At which biaxial strain in the (001) plane does the in-plane stress of Ta2O5 (Pmm2) come to -6.9 GPa, within 0.7 GPa? This is determined with PBE in VASP. The accessible settings are limited to -2, -1, +1 and +2 %.

Starting at +1 %, the result is 3.6 GPa. -1 % is chosen next because the value is too high and more stretching needs more tensile stress. It gives -3.6 GPa. A straight line through the last two runs reaches the target at about -1.9 %. The nearest available setting, -2 %, gives -7.2 GPa. This meets the target within tolerance, which ends the search.